Among 11 crystals of space group I4/mmm, I looked for one with a volume per atom of 29.729 Å³ (within 0.700 Å³), calculating the candidates one after another with PET-MAD-S 1.6 in UPET 0.3.1.

Below are the candidates together with their mean atomic mass, which is known already.

```
candidate   mean atomic mass (u)
Zr2HfTi2N5                  52.7
NiCu3                       62.3
Hf3Nb2O10                   58.8
TiTa2C3                     74.3
InPb4Te5                   158.2
Nb2VCN2                     46.1
Sr2HfSe4                    95.7
NbGe2                       79.4
V2O5                        26.0
ZrHf4N5                     87.5
TaV6                        69.5
```

In earlier results for crystals of space group I4/mmm, those with a higher mean atomic mass have mostly had a larger volume per atom as well, and this guides the choice here.

The first candidate is Nb2VCN2, and its volume per atom comes out at 10.460 Å³. As the result lies below the target, the search continues with Sr2HfSe4, where the mean atomic mass is higher at 95.7 u, and obtains 29.275 Å³. This is the crystal we were looking for, so the search stops here.